We want to find the pressure at which GaBN2 (P-6m2) has a density of 3.88 g/cm³, give or take 0.02 g/cm³. To do so, we run calculations with r2SCAN+D3(BJ) in VASP. Only the following settings can be computed: 0, 1, 2, 3 and 4 GPa.

At 0 GPa, the starting point, the result is 3.57 g/cm³. With the current result too low, physics offers a clear hint: pressure raises the density. Following that hint, the search moves to 1 GPa, which gives 3.69 g/cm³. If the result changed in a straight line, the target would lie at about 2.6 GPa. The run at 3 GPa, the nearest available setting, gives 3.87 g/cm³. The value now falls within the accepted range around the target, so the search is complete after three runs.